Which pressure gives Sr6ZnRu2O12 (C2/m) the wanted lattice parameter a?

The aim is a lattice parameter a of 16.5674 Å for Sr6ZnRu2O12 (C2/m), within 0.0200 Å, by changing the pressure. Each setting was calculated with PET-OMat-S+D3(BJ), using UPET. Since the calculations can only be done at 0, 3, 6 and 9 GPa, the question really comes down to which of these settings gets closest.

A first run at 0 GPa gives 16.7506 Å. The current result is too high, and pressure usually shortens the lattice parameters. Putting those two together, the next setting to try was 6 GPa. It gave 16.4014 Å. A linear estimate from the last two runs suggests 3.1 GPa. I ran the nearest available setting, 3 GPa, and got 16.5604 Å. That is close enough to 16.5674 Å, so no further runs were needed.